**Search over biaxial strain in the (0001) plane for a given band gap of ZnS (P6_3mc)**

The question addressed here is at which biaxial strain in the (0001) plane the band gap of ZnS (P6_3mc) comes to 3.489 eV, allowing a deviation of 0.010 eV. Calculations with HSE06@PBE, run in GPAW 26.7.0, are used to answer it. The crystal structures used here had already been relaxed with LDA before these calculations were run. The settings available for runs are 0, +0.5, +1 and +1.5 %, and each run uses exactly one of them.

At +0.5 %, the starting point, the calculation yields 3.583 eV. The value is above the target. Since one run alone does not tell in which direction to go, a second one follows at +1 %, giving 3.523 eV. A linear estimate from the last two runs places the target near +1.28 %, so the next run is made at the nearest available setting, +1.5 %. It yields 3.457 eV. Although the target of 3.489 eV lies between the results of +1 % and +1.5 %, which are neighbours among the available settings, neither result is within the tolerance, so no setting was found. Of the two, +1.5 % is closer, at 3.457 eV, and a straight line through both results reaches the target near +1.26 %.